Which of 9 crystals that contain lead reaches a mean nearest-neighbour distance of 2.91 Å, within 0.04 Å? Candidates are calculated one after another with r2SCAN in VASP 6.6.1. The table gives the known mean atomic mass of every candidate.

| candidate | structure | mean atomic mass (u) |
|---|---|---|
| LaCeCd3Pb3 | P-4m2 | 154.73 |
| RuPbO3 | P6_3/mmc | 71.25 |
| Sn3PbS4 | Pm-3m | 86.45 |
| BaTi2PbO6 | Pmm2 | 53.63 |
| Cd2Pb3Te5 | C2/m | 148.44 |
| CuSn2Pb2 | Ccc2 | 143.07 |
| SnPbTeSe | Pc | 133.12 |
| Si3Ge5SnPb | Cm | 77.33 |
| BaSrNbPbO6 | Pmmm | 62.10 |

Earlier results for crystals that contain lead show that those with a higher mean atomic mass mostly have a larger mean nearest-neighbour distance. This guides the choice of the next candidate.

The first candidate is BaTi2PbO6, with a mean nearest-neighbour distance of 2.05 Å.

The result is below target. Next is SnPbTeSe, with a higher mean atomic mass of 133.12 u, giving 2.92 Å.

This is close enough to 2.91 Å. The crystal sought has been found after two runs.